# Solution: a crystal among crystals of three elements with a set effective hole mass

Which of 15 crystals of three elements has an effective hole mass of 0.44 mₑ, within 0.05 mₑ? The effective hole mass is calculated with PBE+D3(BJ) in CP2K 2026.2, one candidate at a time. Earlier calculations give the minimum direct gap of each candidate, as listed in the table below.

```
candidate  structure  minimum direct gap (eV)
Al4As3P        P-43m                    1.489
Al4As3P           Cm                    1.732
Al5Sb4As         R3m                    0.485
Ga5InTe6          Cm                    0.684
Zn3Te2Se        P3m1                    0.587
AlInS3      P6_3/mmc                    1.134
Al4Se3S         P3m1                    2.185
ZnSn3O4         P4mm                    1.315
SnSeS           C2/m                    0.850
LuBO3           R-3c                    5.550
KIF2            R-3m                    2.514
InAlSb2        P-4m2                    0.509
Ga2AsP            Cm                    0.986
Al2SbAs          R3m                    0.486
Al4As3P        P-4m2                    1.515
```

Among crystals of three elements, a larger minimum direct gap mostly goes with a larger effective hole mass, according to earlier results. We use this to choose the next candidate. For the first candidate, Ga5InTe6, the calculation gives 0.25 mₑ. The result is below the target. We therefore turn to a crystal with a larger minimum direct gap, namely Ga2AsP (0.986 eV), and obtain 0.15 mₑ. Contrary to expectation, the result for Ga2AsP lies further from the target. The minimum direct gap is only a rough guide, and we continue. To bring the value up, we pick a crystal whose minimum direct gap is larger: Al4As3P (P-4m2), at 1.515 eV. The result is 0.27 mₑ. A linear estimate based on the last two results points to a minimum direct gap of about 2.264 eV. We take Al4Se3S, whose minimum direct gap of 2.185 eV is closest among those left, and get 0.45 mₑ. Since this result lies within the tolerance, this crystal is the one sought.